# Selecting from crystals that contain sulfur by density of states near the Fermi level

Out of 8 crystals that contain sulfur, one with a density of states near the Fermi level of 0.718 states/eV per atom is sought, within 0.010 states/eV per atom. Each candidate is calculated in turn with RPBE in PySCF 2.15.1. The structures come from an earlier relaxation with PBE+D3(BJ).

For each candidate, the mean atomic mass is already available:

```
candidate  structure  mean atomic mass (u)
TaS2        P6_3/mmc                  81.7
KGaSeS          P3m1                  55.0
HfNbS4          P2/m                  66.6
VSeS            P3m1                  54.0
TaMoSe2S2      P-6m2                  83.2
NbS2        P6_3/mmc                  52.3
TaMoTe2S2       P3m1                  99.4
GaAgSeS         P3m1                  72.2
```

Previous results for crystals that contain sulfur suggest a link: a higher mean atomic mass mostly comes with a lower density of states near the Fermi level. The choice of candidates follows this.

The first calculation, for TaMoSe2S2, gives 0.439 states/eV per atom. The result is below the target. A crystal with a lower mean atomic mass is next, KGaSeS at 55.0 u, and it gives 0.720 states/eV per atom. With 0.720 states/eV per atom, KGaSeS meets the target. In total, two runs were made.